## The pressure that gives GeO2 (rutile) a chosen lattice parameter c

This entry finds the pressure at which the lattice parameter c of GeO2 (rutile) reaches 2.855 Å, within 0.001 Å. Calculations with PBEsol in the unnamed code supply each value. Only the settings 0, 5, 10 and 15 GPa are available for this search.

Starting at 0 GPa, the calculation gives 2.884 Å. The value so far is too high. Since pressure usually shortens the lattice parameters, the search moves to 5 GPa, which gives 2.874 Å. The last two runs, joined by a straight line, point to about 14.5 GPa. The search takes 15 GPa, the nearest available, and obtains 2.855 Å. With this result inside the tolerance, the search concludes after three runs.